Among 12 crystals of space group Fm-3m, which one has a transverse speed of sound of 3.29 km/s (within 0.10 km/s)? We compute candidates singly with PBE in GPAW. Earlier calculations give the volume per atom of each candidate, as the following table lists.

```
candidate  volume per atom (Å³)
Sr2HfTiO6                 13.26
Cs2NaYF6                  19.37
CrW3                      15.09
Cs2ReCl6                  32.72
Na2NiF6                   12.68
Cs2RbGaF6                 20.43
Rb2NaYF6                  18.15
CaV2O6                    11.68
Ca6SiCO2                  20.00
K2NaYF6                   17.48
Ba2TiNbO6                 13.55
SrSn2PbO6                 13.87
```

We let earlier results guide the choice: for crystals of space group Fm-3m, the transverse speed of sound is mostly lower where the volume per atom is larger.

We start with Cs2NaYF6, which gives 1.96 km/s. The result falls short of the target. Next comes Sr2HfTiO6, whose volume per atom is smaller at 13.26 Å³, and it yields 3.98 km/s. A linear estimate from the last two results suggests a volume per atom of roughly 15.35 Å³. The closest remaining candidate is CrW3 (15.09 Å³), which yields 2.87 km/s. Fitting a straight line to the last two results places the target at a volume per atom of about 14.40 Å³. SrSn2PbO6, at 13.87 Å³, is the closest of those left, and its result is 3.36 km/s. This meets the target 3.29 km/s, so this crystal is the one we look for. The search ends after four runs.